At which biaxial strain in the (0001) plane does the maximum zone-centre phonon frequency without LO shift of WSiC2 (P3m1) come to 762 cm⁻¹, within 1 cm⁻¹? Calculations with PBEsol in VASP answer this. No values are stored for settings other than 0, +0.75, +1.5 and +2.25 %.

First, at 0 %: 779 cm⁻¹. Starting from an end of the range produced a value that was too high, so all remaining candidates lie on one side. Next in line is +1.5 %, with a result of 753 cm⁻¹. A straight line through the last two runs reaches the target at about +0.98 %. The nearest available setting is +0.75 %, which gives 762 cm⁻¹. This is within the tolerance, so the search ends here.

Each run mentioned so far is given below, in order of execution.

\begin{tabular}{lr}
\hline
strain (\%) & max. phonon at Γ, no LO shift (cm⁻¹) \\
\hline
0 & 779 \\
1.5 & 753 \\
0.75 & 762 \\
\hline
\end{tabular}